Among 9 crystals of space group P-6m2 that contain oxygen, one with a Young's modulus within 4 GPa of 78 GPa is sought. Calculations with SevenNet-0 in SevenNet 0.13.0 are run for one candidate at a time. The table below lists the formation energy of each candidate, taken from earlier calculations.

```
candidate  formation energy (eV/atom)
LuSc2AlO6                       -3.35
YTlAgAuO4                       -1.39
Ca2ZnO3                         -2.35
In2CdSnO6                       -1.34
Ti4TeO3                         -1.75
YSc2AlO6                        -3.25
Y2GaInO6                        -2.66
ScAlBi2O6                       -2.16
AlAu2PbO4                       -1.10
```

Among crystals of space group P-6m2 that contain oxygen, a higher formation energy has mostly gone with a lower Young's modulus in earlier results, and the search uses this as a guide.

Starting with ScAlBi2O6, the calculation gives 109 GPa.

Too high. The search turns to Ti4TeO3, whose formation energy of -1.75 eV/atom is higher, and finds 75 GPa.

The search ends here, since this crystal meets the target of 78 GPa.